The task is to find the biaxial strain in the (100) plane at which Ge5SnN8 (Pm) has a minimum direct gap of 1.20 eV, within 0.01 eV. For this, calculations are made with PBE in the unnamed code. The choice of settings is limited, since a run can be set up only at -1, -0.5, 0, +0.5 and +1 %.

A value of 1.33 eV is found in the first run, which is made at -0.5 %. The result is too high, but with only one run it is not known which way the setting should be changed. A second run is therefore made at 0 %, and 1.29 eV is obtained.

The next setting is found with a straight line through the last two runs, which meets the target at about +1.12 %. At +1 %, the nearest setting available, a value of 1.20 eV is obtained. The target is therefore met within the tolerance, and the search ends here after three runs.

For reference, every run made so far is given below, in order.

| strain (%) | minimum direct gap (eV) |
|---|---|
| -0.5 | 1.33 |
| 0 | 1.29 |
| 1 | 1.20 |